Finding the pressure at which Al3Ga3Cu2 (P-4m2) reaches a target lattice parameter a

At which pressure does the lattice parameter a of Al3Ga3Cu2 (P-4m2) reach 3.84 Å, within 0.01 Å? We answer this with PET-OMat-S calculations in UPET. The choice is limited to 0, 5, 10 and 20 GPa. A run at a setting in between is not possible.

We start at 0 GPa. The result is 3.91 Å. From physics we know that pressure usually shortens the lattice parameters. The current value is too high, so we move to 5 GPa. The result is 3.84 Å. This meets the target. The search is over after two runs.